Finding the biaxial strain in the (0001) plane that gives AlB5N6 (R32) a chosen band gap

Calculations with revPBE+D3(BJ) in CP2K 2026.2 are used to find the biaxial strain in the (0001) plane at which AlB5N6 (R32) has a band gap of 3.691 eV, to within 0.010 eV. The calculations used crystal structures that had been relaxed beforehand with PBE+D3(BJ). At settings other than -2, -1, 0, +1 and +2 %, no runs could be done.

The search begins at -1 %, and the result there is 3.833 eV. This lies above the target. To find out which way to go, a second run is made at 0 %, and it gives 3.763 eV. A straight line through the last two runs reaches the target at about +1.0 %. The nearest available setting is +1 %, which gives 3.694 eV. This is within the tolerance, so the search ended after three runs.